Which of 11 crystals that contain lead has a band gap of 2.3 eV, within 0.1 eV? We calculate the band gap one candidate at a time with HSE06@PBE in GPAW 26.7.0. The geometries were taken from an earlier relaxation with PBEsol.

The table below gives the known mean atomic mass of every candidate.

| candidate | mean atomic mass (u) |
|---|---|
| Mg2Pb3SeS4 (Imm2) | 87.74 |
| BaZrHfPbO6 (I-4) | 71.02 |
| TaAlPb2O6 (P4/mmm) | 71.83 |
| KPbIBrCl (Pmmm) | 97.71 |
| ZrHfPb2O6 (Fm-3m) | 78.01 |
| Cd3Pb5O8 (Imm2) | 93.83 |
| SnPbO3 (R32) | 74.78 |
| ZrGePbO6 (P2) | 51.89 |
| CaZr2PbO6 (R3m) | 52.57 |
| SrZr2Nb2Pb2O12 (R-3m) | 55.91 |
| Li2SnPbI6 (P4/mmm) | 110.12 |

Earlier results for crystals that contain lead point to a trend. A higher mean atomic mass mostly comes with a smaller band gap, so we pick candidates accordingly. The calculation for TaAlPb2O6, our first candidate, gives a band gap of 2.9 eV. The value is above the target. A higher mean atomic mass is therefore sought, and ZrHfPb2O6 (78.01 u) is calculated next, giving 3.5 eV. This step, to ZrHfPb2O6, went against the expected trend and away from the target. So the mean atomic mass is only part of the picture, and the search continues. Since the value is too high, the next candidate has a higher mean atomic mass. That is Cd3Pb5O8, with 93.83 u. Its result is 2.3 eV. The value is within the tolerance, so the search ends with this crystal after three runs.